Tuning the density of Ge2Sb2Te5 (P-3m1) by biaxial strain in the (0001) plane

The question was at which biaxial strain in the (0001) plane the density of Ge2Sb2Te5 (P-3m1) reaches 6.421 g/cm³, within 0.010 g/cm³. We answered it with LDA calculations in SIESTA 5.4.2. Only the settings 0, +1.5, +3 and +4.5 % were available for the runs.

The search began at 0 %. The result was 6.508 g/cm³. Because stretching a crystal usually lowers its density and the last result was too high, the next setting followed directly: +3 %. Its run gave 6.325 g/cm³. Following a straight line through the last two points, the target should be reached near +1.4 %. We used +1.5 %, the nearest available setting, and obtained 6.415 g/cm³. With that, the target was met and the search was closed.